Finding the pressure that gives BaTiO3 (P4mm) a chosen volume per atom

The question now is at which pressure the volume per atom of BaTiO3 (P4mm) reaches 13.074 Å³, to within 0.050 Å³. I answer it with PET-OMat-S calculations in UPET 0.3.1. I can only run the calculation at 0, 2.5, 5 and 7.5 GPa, so I will restrict the search to these settings.

To start, I take 0 GPa and get 13.518 Å³. Since the value is too high and pressure lowers the volume per atom, I shift to 2.5 GPa. The result there is 13.169 Å³.

Right direction, too small a step. Moving on to 5 GPa, I find 12.899 Å³. No available setting works here. The target of 13.074 Å³ falls between the results of the neighbours 2.5 GPa and 5 GPa, and neither is within the tolerance. The closest is 2.5 GPa at 13.169 Å³. Interpolating linearly, I would expect the target at roughly 3.4 GPa.